Target: a surface energy of 0.468 J/m², within 0.010 J/m², among 11 films that contain cadmium. Each candidate is calculated in turn using PET-OMat-S+D3(BJ) in UPET. The table sets out the mean nearest-neighbour distance of every candidate, as known from earlier calculations.

```
candidate           crystal structure    film  mean nearest-neighbour distance (Å)
CdS(11-20)                   wurtzite   4.2 Å                                 2.48
HgCdTe2(11-20)                    R3m   9.2 Å                                 2.79
Cd5HgTe3Se3(010)                   Cm  20.0 Å                                 2.68
ZnCd2S3(100)                       C2  12.0 Å                                 2.38
MgZn2Cd2Te5(11-20)                R3m   6.7 Å                                 2.69
MgCd2Se3(100)                   I-4m2   4.3 Å                                 2.56
ZnCdSe2(010)                   Pmc2_1  21.6 Å                                 2.50
CdHgTeS(11-20)                    R3m   4.4 Å                                 2.56
CdTe(10-10)                  wurtzite  16.2 Å                                 2.80
ZnCd3Te2Se2(11-20)               P3m1   4.4 Å                                 2.60
BeCdSeS(11-20)                    R3m   5.8 Å                                 2.19
```

The choice is guided by earlier results for films that contain cadmium: where the mean nearest-neighbour distance is larger, the surface energy is mostly lower.

Candidate one is ZnCd2S3(100): 0.591 J/m².

That is too high. The next candidate has a larger mean nearest-neighbour distance: ZnCd3Te2Se2(11-20) (2.60 Å), which gives 0.295 J/m².

Drawing a straight line through the last two points gives a mean nearest-neighbour distance of roughly 2.47 Å. Nearest among the rest is CdS(11-20) (2.48 Å), yielding 0.465 J/m².

The search ends with this crystal, which meets the target after three runs.